Which crystal has a minimum direct gap of 1.25 eV, within 0.10 eV? There are 12 crystals of three elements to choose from. We calculate the minimum direct gap for one at a time, with r2SCAN+D3(BJ) in VASP 6.6.1.

Earlier calculations give the mean nearest-neighbour distance of each candidate. They are listed below.

| candidate | structure | mean nearest-neighbour distance (Å) |
|---|---|---|
| BaPbF4 | P4/nmm | 2.379 |
| WMo2S6 | P-6m2 | 2.402 |
| InSbS | C2/m | 2.626 |
| H3C4S | P2_1/c | 1.198 |
| InAlSb2 | P-4m2 | 2.712 |
| Al3InSb4 | P-43m | 2.689 |
| SnPbS4 | P3m1 | 2.623 |
| SnSeS | C2/m | 2.614 |
| SbTeI | P3m1 | 3.055 |
| CaMg2Bi2 | P-3m1 | 2.984 |
| Mg2PCl | R3m | 2.445 |
| MgAl2H8 | P-3m1 | 1.627 |

To choose, we look at earlier results for crystals of three elements. There, a smaller minimum direct gap mostly goes with a larger mean nearest-neighbour distance.

The first candidate is MgAl2H8. Its minimum direct gap comes out as 5.63 eV. The value is above the target. The next candidate should have a larger mean nearest-neighbour distance. We take SbTeI, whose mean nearest-neighbour distance is 3.055 Å. The result is 1.05 eV. A linear estimate from the last two results gives a mean nearest-neighbour distance of about 2.993 Å. Among the crystals left, CaMg2Bi2 is nearest, at 2.984 Å. There we get 1.16 eV. The search ends here, since this crystal is the one we looked for.